Using PBEsol+D3 in GPAW, we will calculate the electron affinity of 12 films with (110) faces one by one until we find one at 4.329 eV, allowing a deviation of 0.050 eV. Before these calculations, the crystal structures had been relaxed with PBEsol. Here is the band gap of every candidate, taken from earlier calculations:

| candidate | crystal structure | film | band gap (eV) |
|---|---|---|---|
| ZnS(110) | zinc blende | 9.5 Å | 2.38 |
| MgSe(110) | zinc blende | 12.6 Å | 2.64 |
| SiC(110) | zinc blende | 15.4 Å, H-capped | 1.59 |
| GaN(110) | zinc blende | 6.4 Å | 1.72 |
| InSb(110) | – | 9 Å, Sb at the surface | 0.70 |
| GaSb(110) | zinc blende | 17.3 Å | 0.41 |
| In2SbAs(110) | – | 9 Å, As at the surface | 0.64 |
| BAs(110) | zinc blende | 10.1 Å | 0.39 |
| BP(110) | zinc blende | 9.6 Å | 0.39 |
| Na2ZnGeO4(110) | C222_1 | 10.9 Å | 2.68 |
| Cu4SeO(110) | P-43m | 6.6 Å | 0.55 |
| BPC2(110) | – | 11 Å, B at the surface | 0.37 |

Here a trend helps: among films with (110) faces, a larger band gap mostly goes with a smaller electron affinity, according to earlier results. This guides which candidate to try next.

1. First on the list is ZnS(110), which gives an electron affinity of 3.646 eV.
2. Because the result is too low, we choose SiC(110), whose band gap of 1.59 eV is smaller. Its result is 3.384 eV.
3. Here SiC(110) breaks the rule of thumb, since its result lies further from the target. This shows that band gap is not everything, so we keep searching. Because the result is too low, we choose BAs(110), whose band gap of 0.39 eV is smaller. Its result is 4.657 eV.
4. Next, we draw a straight line through the last two results. It meets the target near a band gap of 0.70 eV, so we take InSb(110), the closest remaining candidate at 0.70 eV, and get 3.867 eV.
5. A straight line through the last two results puts the target at a band gap of about 0.52 eV. Among the crystals left, Cu4SeO(110) comes nearest (0.55 eV), and it gives 4.350 eV.

This is the crystal we were looking for, so the search is finished.